At what share of Te replaced by Se does the volume per atom of AlAgTe2 (I-42d) come to 24.605 Å³, within 0.300 Å³? To answer this, we ran calculations with PBEsol in the unnamed plane-wave code at a sequence of settings. Our runs are restricted to 0, 50, 75 and 100 %, which means any answer must come from among these points.

A first run at 75 % yielded 25.420 Å³. That was higher than wanted, but one run could not show which way to go, so we probed at 50 % as well and found 26.875 Å³. The last two runs, joined by a straight line, point to about 89 %. At 100 %, the nearest setting we could use, the calculation gave 24.049 Å³. The search ended without a setting that meets the tolerance. The target of 24.605 Å³ lies between the results for the neighbouring settings 75 % and 100 %, but neither comes close enough, and the nearer of the two is 100 % with 24.049 Å³. A straight line between the two results reaches the target at about 90 %.